This search goes through 10 crystals of four elements to find one with a transverse speed of sound of 1.645 km/s, within 0.050 km/s. Candidates are calculated one by one with PET-OMAD-S, using UPET 0.3.1. The table below lists the volume per atom for each candidate. These values come from earlier calculations.

| candidate | volume per atom (Å³) |
|---|---|
| Al4SbAsP2 (P-42m) | 23.023 |
| GaIn3As2P2 (R3m) | 25.459 |
| Cu2GeSnP4 (I-4) | 19.489 |
| Ga4SbAsP2 (Pm) | 22.643 |
| NaLiSc2Te4 (P4/mmm) | 25.487 |
| HfTa2W2C5 (C2/m) | 10.875 |
| CsKMgSe2 (P-4m2) | 33.394 |
| K4Mg4SbP3 (I4mm) | 26.297 |
| YSc2In3N6 (Imm2) | 12.428 |
| ZrHf2TaN4 (R-3m) | 11.226 |

For crystals of four elements, earlier results give a useful rule: when the volume per atom is larger, the transverse speed of sound is mostly lower. The choice below follows this rule. First, GaIn3As2P2 is calculated. The result is a transverse speed of sound of 2.375 km/s. The value exceeds the target, so a crystal with a larger volume per atom comes next. For CsKMgSe2, with 33.394 Å³, the result is 1.677 km/s. The result lies within the tolerance around the target, which makes this crystal the answer to the search.